At which strain along [001] under uniaxial stress does the volume per atom of GeSn2N4 (P2_1/m) come to 15.71 Å³, within 0.01 Å³? Calculations with PET-OMat-S in UPET are used to answer this. Only the following settings can be computed: -1.5, 0, +1.5 and +3 %.

The search begins at -1.5 %, which gives 15.55 Å³. The last result is too low. Given that stretching a crystal usually gives it more volume, the search moves to 0 %. This setting yields 15.63 Å³. From a straight line through the two latest points, the target lies at about +1.5 %. At +1.5 %, the nearest setting, the result is 15.71 Å³. The value falls inside the tolerance, which ends the search.